The task is to locate the biaxial strain in the (001) plane at which LiZnAs (half-Heusler) reaches a minimum direct gap of 0.780 eV, with a tolerance of 0.006 eV. Calculations were done with PBEsol in SIESTA 5.4.2. Runs are available only at -3, -2, -1 and 0 %.

First, at 0 %: 0.661 eV.
The first run used the setting at one end of the range, and its value came out too low. Only settings on one side remain, so −1 % is next. It gives 0.704 eV.
From the last two points, a linear estimate places the target at about −2.8 %. The run at −3 %, the closest setting, returns 0.777 eV.
The result meets the target (0.780 eV) within tolerance. Search complete.